I ran GLLB-SC in GPAW to find the biaxial strain in its plane at which InSe (single layer) reaches a minimum direct gap of 2.069 eV. The tolerance was 0.030 eV. The geometries come from an earlier relaxation with PBE. That is not the method behind the values here. The runs are limited to 0, +1, +2 and +3 %.

Starting at 0 %, I got 2.528 eV. Since the first run already used a setting at the end of the range, there was nowhere to go but back. Its value had been too high. I moved to +1 %. That run gives 2.298 eV. Drawing a straight line through the last two points puts the target near +2.0 %. The nearest setting I can use is +2 %. It gives 2.072 eV. This is close enough to 2.069 eV. The search ends after three runs.